Our aim was to tune the biaxial strain in the (001) plane until the density of PdPt3SiGe3 (Pm) came within 0.008 g/cm³ of 12.278 g/cm³. All runs were done in GPAW 26.7.0 with r2SCAN. The calculations could be done at -1.5, -1, -0.5 and 0 % only.

At 0 %, the result is 12.118 g/cm³. Our current value is too low. From physics we expect that stretching a crystal usually lowers its density. Following that, we chose −0.5 %, and it gave 12.174 g/cm³.

The linear estimate from the last two runs is about −1.43 %. We used −1.5 %, the nearest available setting, which gives 12.281 g/cm³. This is close enough to 12.278 g/cm³, and we are done after three runs.

All of the runs described so far are summarised in the table below, in the order in which they were made.

```
strain (%)  density (g/cm³)
0                    12.118
−0.5                 12.174
−1.5                 12.281
```